Here is the search for a minimum direct gap of 5.588 eV, within 0.200 eV, among 10 crystals of two elements. Each candidate was calculated in turn with r2SCAN+SOC in VASP.

From calculations done before, the volume per atom of each candidate is as follows:

```
candidate           volume per atom (Å³)
GaSb (zinc blende)                28.874
PbSe (rock salt)                  29.167
HfO2 (fluorite)                   10.623
GaN (rock salt)                    9.416
AlN (rock salt)                    8.210
MgTe (wurtzite)                   33.761
ZnTe (zinc blende)                28.594
LiBr (rock salt)                  20.552
TiO2 (fluorite)                    9.221
BP (zinc blende)                  11.636
```

Among crystals of two elements, a larger volume per atom has mostly gone with a smaller minimum direct gap in earlier results. That steered which candidate I picked next.

MgTe came first and gave 2.894 eV.

That is too low, so the next candidate needed a smaller volume per atom: LiBr, with 20.552 Å³. It gave 5.699 eV.

Since this is within the tolerance, this crystal is the answer, found after two runs.